**Matching a target minimum direct gap within crystals of space group Cmcm**

We screened 8 crystals of space group Cmcm for a minimum direct gap of 4.0 eV, within 0.2 eV, by calculating one candidate at a time with r2SCAN in VASP. The crystal structures had been relaxed with PBEsol before these calculations. The mean atomic mass, already known for every candidate, is listed in the following table.

```
candidate	mean atomic mass (u)
InBr	97
NaClO4	20
Si	28
MgSO4	20
SnS	75
Al2SnO5	32
SrBiClO2	73
MgZr2O5	36
```

Candidates were chosen according to earlier findings for crystals of space group Cmcm, in which a higher mean atomic mass mostly accompanied a smaller minimum direct gap.

We began with NaClO4, which gave 6.6 eV. The result exceeded the target, so a candidate with a higher mean atomic mass was calculated next. For MgZr2O5, with 36 u, the result was 5.0 eV. Since the value exceeded the target, the next candidate was chosen with a higher mean atomic mass. The calculation for SrBiClO2 (73 u) yielded 4.0 eV. This crystal was therefore identified as the one sought, and the search ended after three runs.